Calculations with PBE in VASP locate the biaxial strain in the (001) plane at which the mean nearest-neighbour distance of GaAlP2 (P-4m2) comes to 2.391 Å, accepting a deviation of 0.001 Å. We compute this quantity only at 0, +0.5, +1 and +1.5 %.

We start at 0 % and obtain 2.382 Å. Because stretching a crystal usually moves its atoms apart and the present value is too low, we choose +1 % as the next setting. It gives 2.391 Å. With this value inside the tolerance around the target of 2.391 Å, the search concludes.